At which share of Al replaced by Ga does the lattice parameter a of InAlN2 (R-3m) come to 3.102 Å, within 0.004 Å? I tried to answer this with PBE calculations in the unnamed plane-wave code. I could only run the calculations at 0, 33.3, 66.7 and 100 %, so the answer has to come from those settings.

I began with 100 %, which gives 3.176 Å.

At the edge of the available range, the first setting gives a value above the target. The search is thus restricted to one side. Setting 33.3 % is tried next and yields 3.128 Å.

I moved the right way but fell short, so next came 0 %, which gives 3.103 Å.

This is within the tolerance, so the search is over.

The table below lists every run I have just described, in the order in which I carried them out.

| share replaced (%) | a (Å) |
|---|---|
| 100 | 3.176 |
| 33.3 | 3.128 |
| 0 | 3.103 |